# Picking one of the films with (11-20) faces by its ionisation energy

We have 11 films with (11-20) faces to choose from. We want one with an ionisation energy of 7.578 eV, give or take 0.070 eV. Each candidate is calculated in turn with HSE06@PBE in GPAW. The geometry of each crystal was relaxed earlier, using PBE. First, the band gap of every candidate. Earlier calculations give these values:

```
candidate          crystal structure    film  band gap (eV)
BN(11-20)                   wurtzite   7.7 Å          5.459
AlInP2(11-20)                    R3m   4.1 Å          2.805
MgCd2Te3(11-20)                 P3m1   7.0 Å          2.403
Ag2BrCl(11-20)                  R-3m   6.1 Å          2.147
Ge2SnTeSe2(11-20)               P3m1   4.2 Å          1.542
BaGeF6(11-20)                   R-3m   7.5 Å          8.081
AlP(11-20)                  wurtzite  11.7 Å          2.617
ZnSiN2(11-20)                   R-3m   8.5 Å          2.498
Cd3Te2Se(11-20)                 P3m1   4.6 Å          2.590
LiTaO3(11-20)                    R3c   5.2 Å          5.583
Zn2CdTe3(11-20)                 P3m1   6.7 Å          2.347
```

Earlier results for films with (11-20) faces link the two properties: a larger band gap mostly comes with a higher ionisation energy. This holds for films with (11-20) faces, and we use it to guide the choice. First candidate: BaGeF6(11-20). Its ionisation energy is 10.976 eV. The result is too high. We move to a smaller band gap and take AlInP2(11-20) (2.805 eV). It gives 6.205 eV. The result is too low. We move to a larger band gap and take BN(11-20) (5.459 eV). It gives 7.540 eV. That is close enough to 7.578 eV. This crystal is the one we wanted.